We want the transverse strain of SnS2 (I4/m) to come to 0.33 %, give or take 0.07 %, by changing the strain along [001] under uniaxial stress. Each run is a calculation with PBEsol in VASP 6.6.1. Only the following settings are available for runs: -1.5, -0.75, +0.75 and +1.5 %.

At +0.75 %, the starting point, the result is -0.32 %. Our current result is too low. We know that a crystal that is stretched in one direction usually shrinks across it, and this tells us to move to -0.75 %. There the value is 0.33 %. This result is close enough to the target of 0.33 %, and we stop here after two runs.